Using the unnamed code with r2SCAN+rVV10, we calculate the band gap of 9 crystals that contain indium, one at a time, looking for a value of 0.86 eV within 0.06 eV. Before these calculations, all structures were relaxed using r2SCAN.

The mean atomic mass needs no calculation, as it is known for all candidates. It is shown in the table below.

| candidate | mean atomic mass (u) |
|---|---|
| In4Ni7Au (P2/m) | 88.9 |
| InFe2Pb (Imm2) | 108.4 |
| Al2In2As3P (Amm2) | 67.4 |
| Al2In2As3P (Fmm2) | 67.4 |
| GaIn3AsP3 (Cm) | 72.8 |
| Sc8Al2GaInN12 (P-1) | 31.9 |
| Al2In2As3P (P1) | 67.4 |
| La2MgIn9 (P-3m1) | 111.3 |
| In4Cu (I4/mmm) | 104.6 |

For crystals that contain indium, previous calculations suggest that as the mean atomic mass rises, the band gap tends to fall. We choose the next candidate on that basis. Our first candidate, La2MgIn9, gives 0.00 eV. Too low. A lower mean atomic mass should help, so Al2In2As3P (Amm2) is next, with a mean atomic mass of 67.4 u. It gives 1.35 eV. From a straight line through the two most recent results, we need a mean atomic mass of about 83.3 u. In4Ni7Au, with 88.9 u, is the closest of the remaining candidates and gives 0.00 eV. The last two results, joined by a straight line, point to a mean atomic mass near 75.2 u. We therefore try GaIn3AsP3 (72.8 u), the nearest remaining candidate, and obtain 0.85 eV. As this falls within the tolerance, the search ends with this crystal, after four runs in total.